This section searches 8 crystals that contain lutetium for one with a maximum zone-centre phonon frequency without LO shift of 179.4 cm⁻¹, within 10.0 cm⁻¹, calculating one candidate at a time with PET-OMAD-S in UPET 0.3.1.

Below, each candidate appears with its known mean atomic mass.

| candidate | structure | mean atomic mass (u) |
|---|---|---|
| LuInN2 | P3m1 | 79 |
| LuZnSn | half-Heusler | 120 |
| LuPdSb | half-Heusler | 134 |
| LuNiSb | half-Heusler | 118 |
| Lu3ZrP4 | Pm-3m | 93 |
| Lu2ScZn9 | P-3m1 | 82 |
| LaLuRu6Si4 | P6/mmm | 86 |
| LuPtSb | half-Heusler | 164 |

Earlier results for crystals that contain lutetium show that those with a higher mean atomic mass mostly have a lower maximum zone-centre phonon frequency without LO shift. This guides the choice of candidates. First comes Lu2ScZn9, whose maximum zone-centre phonon frequency without LO shift comes out as 217.2 cm⁻¹. For Lu3ZrP4, chosen for its higher mean atomic mass of 93 u after a result that was too high, the calculation gives 298.4 cm⁻¹. The result for Lu3ZrP4 moved away from the target, against the rule of thumb, so the mean atomic mass is not all that counts. The search continues. For LuNiSb, chosen for its higher mean atomic mass of 118 u after a result that was too high, the calculation gives 183.9 cm⁻¹. This is the crystal that was looked for, and the search ends here.